The task was to find the pressure at which the lattice parameter a of Mn3Co3SbAsP (P-6) reached 6.0809 Å, within 0.0040 Å. This was answered with calculations using PBE in the unnamed code. Runs could be carried out only at 0, 2.5, 5 and 7.5 GPa.

The search began with a run at 0 GPa and a result of 6.1637 Å.

The result was too high, and it is known that pressure usually shortens the lattice parameters. The search therefore moved to 2.5 GPa, which gave 6.1344 Å.

Drawing a straight line through the last two results gave about 7.1 GPa for the target. The run at 7.5 GPa, the nearest possible setting, gave 6.0820 Å.

This was close enough to the target, and we stopped the search at that point.